We have 8 crystals with the rock-salt structure that contain arsenic and want one whose elastic constant C12 is 25 GPa, give or take 1 GPa. The elastic constant C12 is calculated with VASP at the PBE level, one crystal at a time.

Earlier calculations give the mean nearest-neighbour distance for every candidate, as shown here.

```
candidate	mean nearest-neighbour distance (Å)
AsSe	2.797
YAs	2.913
SnAs	2.903
LaAs	3.096
AlAs	2.652
HfAs	2.710
ScAs	2.744
AsS	2.681
```

We can use earlier results for crystals with the rock-salt structure that contain arsenic here: those with a larger mean nearest-neighbour distance mostly have a lower elastic constant C12, so this guides the choice.

We start with AsSe, whose elastic constant C12 comes out as 37 GPa. That is too high, so we pick a crystal with a larger mean nearest-neighbour distance: YAs, whose mean nearest-neighbour distance is 2.913 Å. It gives 25 GPa. That is close enough to the target of 25 GPa, so the search ends with this crystal.